Runs with PBEsol in Quantum ESPRESSO determine the thickness of a film with (110) faces at which GaAlN2 (P4/mmm) has an electron affinity of 3.340 eV, within 0.010 eV. Only the settings 4.1, 8.3, 12.4 and 16.6 Å are available for this search.

A first run at 12.4 Å returns 3.524 eV. The result lies above the target. A second run at 4.1 Å shows the direction and gives 3.338 eV. This result is close enough to 3.340 eV, and the search ends after two runs.